At which share of Mg replaced by Cd does the volume per atom of Mg3Zn5O8 (Pm) come to 12.36 Å³, within 0.08 Å³? Calculations with r2SCAN in VASP 6.6.1 are used to answer this. The available settings are limited to 0, 33.3, 66.7 and 100 %.

A first run at 0 % yields 11.84 Å³. Starting from an extreme setting gave a value that is too low. That leaves settings on one side only, and the next run, with 66.7 %, gives 12.88 Å³.

From a straight line through the two latest points, the target lies at about 33 %. At 33.3 %, the nearest setting, the result is 12.37 Å³. This is within the tolerance, and the search ends here.